Target: a mean nearest-neighbour distance of 2.8767 Å for Ge2Sb2Te5 (Cm), with a tolerance of 0.0008 Å. The setting to vary is the biaxial strain in the (001) plane, and the calculations use SevenNet-l3i5 in SevenNet 0.13.0. We can only run the calculations at -2, -1, 0, +1 and +2 %.

At -1 %, the first result is 2.8605 Å.

Because stretching a crystal usually moves its atoms apart and the current value is too low, the next setting to try is +1 %. This yields 2.8753 Å.

The last step went the right way but not far enough, so we go further, to +2 %. It gives 2.8772 Å.

That result is close enough to the target of 2.8767 Å, and we stop after three runs.

Interpolated between the results, the setting for exactly 2.8767 Å is about +1.74 %.

The runs described above are summarized below in the order they were performed.

| strain (%) | mean nearest-neighbour distance (Å) |
|---|---|
| -1 | 2.8605 |
| 1 | 2.8753 |
| 2 | 2.8772 |